One by one, 11 crystals of space group Imm2 that contain phosphorus can be calculated with MACE-MPA-0 in MACE. The question is which of them has a minimum optical phonon frequency of 63 cm⁻¹, within 3 cm⁻¹.

Earlier calculations give the volume per atom of each candidate, as listed below.

| candidate | volume per atom (Å³) |
|---|---|
| AlB4AsP4 | 13.50 |
| Al3SbAsP | 24.22 |
| B3SbAsP | 14.53 |
| B3PN2 | 8.08 |
| In3SbP2 | 29.26 |
| GaIn4AsP4 | 26.05 |
| Ga2B3P5 | 14.61 |
| In3AsP2 | 27.57 |
| Ga5Sb4P | 27.72 |
| Al3Ga2AsP4 | 21.27 |
| Ga3SbAsP | 24.56 |

Within crystals of space group Imm2 that contain phosphorus, earlier results link a larger volume per atom to a lower minimum optical phonon frequency in most cases. That link steers the choice.

First up is Ga2B3P5, which gives 85 cm⁻¹.

That is too high, so the next candidate should have a larger volume per atom: Al3Ga2AsP4, at 21.27 Å³. It gives 80 cm⁻¹.

The result lies above the target. We move to a crystal with a larger volume per atom, Al3SbAsP (24.22 Å³), and get 80 cm⁻¹.

The result is too high. Aiming lower, we pick a candidate with a larger volume per atom, namely GaIn4AsP4 with 26.05 Å³, and obtain 51 cm⁻¹.

A straight line through the last two results puts the target at a volume per atom of about 25.29 Å³. Of the crystals left, Ga3SbAsP comes nearest, at 24.56 Å³, and gives 62 cm⁻¹.

That is close enough to the target to end the search, after five runs, with this crystal.